My aim was to find the share of Ge replaced by Sn for which the density of SiGe3O8 (P2/m) comes to 6.4 g/cm³ with an accuracy of 0.1 g/cm³. I did this with PBEsol in GPAW 26.7.0. My calculations are limited to the settings 0, 33.3, 66.7 and 100 %.

I started at 66.7 % and got 6.2 g/cm³. The first result was too low. To see which direction would bring it up, I also calculated at 0 % and got 5.7 g/cm³. A linear estimate from the last two runs put the target at about 93 %. I could not use that value exactly, so I ran 100 % instead and obtained 6.4 g/cm³. That is close enough to the target of 6.4 g/cm³, and the search ended after three runs.